**Finding a crystal with a chosen isotopically pure lattice thermal conductivity at 300 K among crystals of space group I-42m**

Calculations with PET-OMat-S+D3(BJ) in UPET are used to find which of 11 crystals of space group I-42m reaches an isotopically pure lattice thermal conductivity at 300 K of 24.46 W/(m K), within 1.00 W/(m K). We go through the candidates one by one. The table below gives the mean atomic mass of each candidate, which is known in advance.

```
candidate   mean atomic mass (u)
MgCu2GeTe4                 91.80
Al3InP4                    39.96
CdCu2GeTe4                102.82
AlAgHg2Te4                130.80
Al4Sb2AsP                  57.17
NiSi3P4                    33.36
TlAgHg2Te4                152.98
Cu2HgGeTe4                113.84
ZnCu2GeTe4                 96.94
Al3InAs4                   61.93
Al3InSb4                   85.35
```

Among crystals of space group I-42m, a higher mean atomic mass has mostly gone with a lower isotopically pure lattice thermal conductivity at 300 K in earlier results. This helps us decide which candidate to try. The search opens with TlAgHg2Te4, whose isotopically pure lattice thermal conductivity at 300 K turns out to be 0.81 W/(m K). The result falls short of the target. So we look for a lower mean atomic mass and take Al3InSb4, with 85.35 u. Its result is 14.75 W/(m K). A linear estimate from the last two results points to a mean atomic mass of about 38.24 u. Among the remaining crystals, Al3InP4 is closest at 39.96 u, and it yields 24.94 W/(m K). That value is near enough to the target, and we stop here with this crystal.